## Finding the share of Se replaced by S that gives PtTeSe (single layer) a target lattice parameter a

We want the lattice parameter a of PtTeSe (single layer) to come to 3.84 Å, give or take 0.01 Å, and we look for the share of Se replaced by S that does this. Each run is a PBEsol calculation in SIESTA. Our choice is restricted to 0, 25, 50, 75 and 100 %, because these are the only settings at which a run can be done.

At 100 %, the starting point, the result is 3.74 Å. With the first run at one end of the range giving too low a value, the search can only continue toward the other end. The next step is 50 %, which yields 3.79 Å. We moved in the right direction, just not far enough. The next run, at 25 %, gives 3.81 Å. That step helped but did not reach the target, so we continue to 0 % and get 3.84 Å. This is close enough to 3.84 Å, so the search is complete after four runs.